The search varies the biaxial strain in the (11-20) plane until the maximum zone-centre phonon frequency without LO shift of TeO3 (R-3c) matches 836.5 cm⁻¹ within 2.0 cm⁻¹, using PBEsol in the unnamed code. Only the settings -4.5, -3, -1.5 and 0 % are available for this search.

Starting at −1.5 %, the calculation gives 803.8 cm⁻¹.

Too low so far. Since one run cannot show the direction, the search tries −3 % next, which gives 820.5 cm⁻¹.

A straight line through the two latest results meets the target near −4.4 %. The closest available setting is −4.5 %, which gives 836.8 cm⁻¹.

This meets the target of 836.5 cm⁻¹ within the tolerance, so no further run follows.